It was to be found which of 12 crystals that contain lutetium reaches a band gap of 2.5 eV, within 0.1 eV. For this, the candidates were calculated one at a time with PW91, using FLEUR MaX-R8.1. Structural relaxation had been carried out beforehand with PBEsol.

Known values of the mean atomic mass for all candidates are listed below.

| candidate | structure | mean atomic mass (u) |
|---|---|---|
| LuGaO3 | Imm2 | 58.5 |
| Lu2NiSi3 | P-6m2 | 82.1 |
| Lu2Ti2O7 | Fd-3m | 50.7 |
| LuB2 | P6/mmm | 65.5 |
| Lu2Hf2O7 | Fd-3m | 74.4 |
| Lu2Zr2O7 | Fd-3m | 58.6 |
| KLuSn2O6 | P4/mmm | 54.7 |
| LuScInN3 | Imm2 | 62.8 |
| Lu6AlGaC2 | P4/mmm | 117.1 |
| LuNbO4 | P-4m2 | 55.3 |
| LaLuY2O6 | P3m1 | 58.8 |
| LuAlGa2O6 | R3 | 43.7 |

The candidates were chosen with the help of earlier results for crystals that contain lutetium, in which a higher mean atomic mass mostly goes together with a smaller band gap.

The search was started with LuNbO4, which gave 1.4 eV.

Too low, so the search moved to a lower mean atomic mass, choosing Lu2Ti2O7 at 50.7 u. It gave 2.5 eV.

The target of 2.5 eV is met within the tolerance, so this crystal is the one that was sought.